## Finding the pressure at which MoTeSe (P6_3mc) reaches a target lattice parameter c

The question here is at which pressure the lattice parameter c of MoTeSe (P6_3mc) reaches 13.330 Å, within 0.070 Å. Calculations with rev-vdW-DF2 in VASP 6.6.1 are used to answer it. Only the settings 0, 2, 4 and 8 GPa were available for the runs.

The first run, at 0 GPa, gives 13.494 Å. It is known that pressure usually shortens the lattice parameters. With the present value too high, the next run therefore uses 2 GPa, which yields 13.157 Å. No setting reaches the target. The neighbouring settings 0 GPa and 2 GPa give results on either side of 13.330 Å, but neither lies within the tolerance. The closer of the two is 0 GPa, with 13.494 Å. A straight line between the two results reaches the target at about 1.0 GPa.